### Biaxial strain in its plane needed to reach a target mean nearest-neighbour distance in VRe2Se2S4 (single layer)

Using PET-OMAD-S in UPET, we determine at which biaxial strain in its plane the mean nearest-neighbour distance of VRe2Se2S4 (single layer) comes to 2.3799 Å, within 0.0008 Å. The data set covers the settings 0, +1, +2 and +4 % and no others.

At 0 %, the starting point, the result is 2.3749 Å. Because stretching a crystal usually moves its atoms apart, a result that is too low tells us which side to search on. The next run uses +2 % and gives 2.3846 Å. From the last two runs, a linear estimate places the target at roughly +1.0 %. The next run is at +1 %, the closest available setting, and yields 2.3800 Å. The value is within the tolerance, which completes the search after three runs.